Setting the band gap of Ba2TiSnO6 (P4/mmm) through the biaxial strain in the (001) plane

I search for the biaxial strain in the (001) plane that gives Ba2TiSnO6 (P4/mmm) a band gap of 3.060 eV, within 0.020 eV. The runs use r2SCAN in the unnamed plane-wave code. I can run the calculations at -1.6, -0.8, 0, +0.8 and +1.6 % and at no other settings.

The first result, at −1.6 %, is 3.254 eV. The first run was made at an extreme of the available settings, and the value obtained was too high. Only the settings on one side therefore remain, and 0 % is taken next. It gives 3.008 eV. The target lies between the results at −1.6 % and 0 %, so I try −0.8 %, which lies between them. It gives 3.131 eV. Although 3.060 eV falls between the results for the neighbouring settings −0.8 % and 0 %, neither of them comes within the tolerance, so the search ends without a match. Of the two, 0 % comes closest with 3.008 eV, and interpolating linearly between them puts the target near −0.34 %.